Calculations with PBE+D3(BJ) in VASP 6.6.1 were used to determine the biaxial strain in the (0001) plane at which the density of ZrSnSe3S (P3m1) reaches 5.507 g/cm³, within 0.010 g/cm³. No settings other than -1, 0, +1 and +2 % were considered in the calculations.

First, a run at 0 % is performed, giving 5.425 g/cm³.

The next run used -1 %, which gave 5.503 g/cm³. This setting was chosen on the side indicated by physics, since stretching a crystal usually lowers its density and the preceding value was too low.

This value lies within the tolerance, so the search was concluded after two runs.